Target density for Ni3Sn2S2 (R-3m), varying the pressure

The question is at which pressure the density of Ni3Sn2S2 (R-3m) comes to 7.208 g/cm³, within 0.060 g/cm³. It is settled by PBEsol calculations run in VASP 6.6.1. Possible settings: 0, 5, 10, 15 and 20 GPa only.

At 10 GPa the result is 7.848 g/cm³.

Current result too high, and pressure raises the density, so the search moves to 0 GPa. Result: 7.173 g/cm³.

This is within the tolerance, so the search ends.

Exactly 7.208 g/cm³ would need about 0.52 GPa, interpolated between the runs.